Search over shear strain between [0001] and [11-20] for a target mean nearest-neighbour distance of MoC (WC type)

The aim is a mean nearest-neighbour distance of 2.1441 Å for MoC (WC type), within 0.0020 Å, and the shear strain between [0001] and [11-20] needed for it is determined by calculation (r2SCAN+rVV10, VASP 6.6.1). Only the settings 0, +1.8, +3.6 and +5.4 % are available for the runs.

A first run was made at 0 %, giving 2.1917 Å. The first run was made at an end of the available range, and the value obtained was too high. Only settings on one side therefore remain, and +1.8 % is used next. A value of 2.1751 Å is obtained.

A linear estimate from the last two runs places the target near +5.2 %. The closest available setting is +5.4 %, where 2.1434 Å was obtained. As the target is reached within the tolerance, the search is stopped. Three runs were made in all.